Which of 9 crystals that contain lutetium has a band gap of 3.638 eV, within a tolerance of 0.200 eV? To answer this, the band gap is computed for each candidate in turn with PW91 in SIESTA. For each candidate the volume per atom is known from prior calculations, as set out below.

```
candidate  structure  volume per atom (Å³)
LaLuO3          R-3c                 15.12
LuZnAlPd       F-43m                 17.38
LuScTa2O8         Cm                 14.53
Lu2O3           C2/m                 13.21
LiLuO2      I4_1/amd                 12.18
Lu2MgAl      Heusler                 23.16
LuTaO4          P2_1                 11.88
LuPdGe        P6_3mc                 19.30
LuVO4         I4_1/a                 11.65
```

Among crystals that contain lutetium, previous calculations indicate that a larger volume per atom generally accompanies a smaller band gap. The search is directed accordingly. The first calculation concerns LiLuO2 and yields a band gap of 3.946 eV. Since the value exceeds the target, the search turns to a crystal with a larger volume per atom, namely Lu2O3 (13.21 Å³). The result is 3.915 eV. According to a straight line through the two most recent results, the target corresponds to a volume per atom of about 22.41 Å³. The candidate closest to this value is Lu2MgAl, with 23.16 Å³, and it produces 0.000 eV. A linear estimate from the last two results puts the target near a volume per atom of 13.91 Å³. Of the candidates still available, LuScTa2O8, at 14.53 Å³, is closest, and its calculation yields 3.563 eV. The result matches the target of 3.638 eV, so this crystal is the one sought, found after four runs.